Calculations with PBE, run in GPAW, are used here to find which of 11 crystals that contain aluminium has a bulk modulus of 47.37 GPa, within a tolerance of 2.00 GPa, testing one candidate at a time.

The starting point is the formation energy of each candidate, which earlier calculations have already supplied:

| candidate | formation energy (eV/atom) |
|---|---|
| Al3AsP2 (P3m1) | -0.5782 |
| Sc3AlC (Pm-3m) | -0.6353 |
| AlBBiAs (P3m1) | 0.1913 |
| GaAl3As4 (P-43m) | -0.4483 |
| AlInBAs3 (P3m1) | 0.0212 |
| Al7Ga (Fm-3m) | 0.0116 |
| Al2SbP (P3m1) | -0.3166 |
| GaAlSb2 (P3m1) | -0.1636 |
| Al2CuAgO4 (P-6m2) | -1.9708 |
| Al4As3P (Cm) | -0.5179 |
| Al4As3P (Pm-3m) | -0.2309 |

In earlier results for crystals that contain aluminium, the formation energy and the bulk modulus have mostly moved in opposite directions, so that a higher formation energy meant a lower bulk modulus. The search follows this trend. We start with GaAl3As4. Its bulk modulus is 66.43 GPa. Too high, so we move to a higher formation energy. The choice is GaAlSb2, whose formation energy is -0.1636 eV/atom, and its result is 47.72 GPa. The target of 47.37 GPa has now been reached closely enough, and this crystal ends the search after two runs.